Finding the thickness of a film with (11-20) faces that gives VN (WC type) a wanted mean nearest-neighbour distance

Question: at what thickness of a film with (11-20) faces is the mean nearest-neighbour distance of VN (WC type) equal to 1.977 Å, within 0.002 Å? Method: PBEsol calculations with VASP. The choice is limited to 5.4, 6.8, 8.1 and 9.5 Å, the only settings at which runs can be made.

Start with 9.5 Å: the result is 1.988 Å. The first result, taken at an end of the range, was too high. That leaves settings on one side only, so we go on with 6.8 Å, which yields 1.968 Å. Now the target is enclosed by the runs at 6.8 Å and 9.5 Å. Between them we pick 8.1 Å, which gives 1.978 Å. This meets the target within the tolerance, and the search ends.